Using r2SCAN+D3(BJ) in GPAW 26.7.0, we went through 11 sheets that contain oxygen one candidate at a time, looking for one with an electron affinity of 5.5 eV, within 0.1 eV. The band gap of each candidate is known from earlier calculations and is listed below.

```
candidate,form,band gap (eV)
ZnCdH4O4,single layer,2.87
BiClO,2 layers,3.06
PtO2,3 layers,1.77
Bi2BrClO2,2 layers,2.78
Ge3Sb2O9,single layer,4.75
PbO,3 layers,2.64
SbPO4,2 layers,4.65
AsPO4,single layer,5.01
As2O3,3 layers,4.03
Hg4TeSO8,single layer,2.78
MgCdH4O4,2 layers,3.14
```

In earlier results for sheets that contain oxygen, candidates with a larger band gap mostly had a smaller electron affinity, so we let the band gap steer the search.

The search starts with Bi2BrClO2, which gives 4.7 eV. Being below the target, this calls for a candidate with a smaller band gap. PbO, at 2.64 eV, gives 2.3 eV. The result for PbO moved away from the target, against the rule of thumb, so the band gap is not all that matters here. We continue the search. To bring the result up, we pick a crystal with a smaller band gap, namely PtO2 (1.77 eV), and obtain 5.4 eV. This is close enough to 5.5 eV to satisfy the tolerance, and we take this crystal as the result.